### Selection by density within a set of crystals of space group R3m

To determine which of 12 crystals of space group R3m has a density of 4.62 g/cm³ (tolerance 0.20 g/cm³), successive PBEsol calculations were performed in Quantum ESPRESSO 7.5, one candidate at a time. The mean atomic mass, which is already known for every candidate, is listed below.

| candidate | mean atomic mass (u) |
|---|---|
| Ti2CoRuSb2 | 83.2 |
| Zn5Te2S3 | 67.8 |
| NbRuCN | 55.0 |
| Si7PbC8 | 31.2 |
| SrCu3AuSb2 | 102.7 |
| HfSi2N4 | 41.5 |
| LiHO | 8.0 |
| Ga4Sb3As | 89.9 |
| AlCuSO | 34.6 |
| Hf2GeN4 | 69.4 |
| Zn5Te3Se2 | 86.8 |
| TiNbN2 | 42.2 |

Among crystals of space group R3m, earlier results show that a higher mean atomic mass generally goes with a higher density. This trend guided the choice of candidates. The first candidate, HfSi2N4, gave a density of 6.86 g/cm³. The result lies above the target. The next candidate, LiHO, has a lower mean atomic mass (8.0 u) and gave 1.76 g/cm³. Linear estimation from the two most recent results points to a mean atomic mass of about 26.8 u. Among the remaining crystals, Si7PbC8, with 31.2 u, is closest and gave 4.64 g/cm³. As the value lies within the tolerance, this is the crystal sought, found after three runs.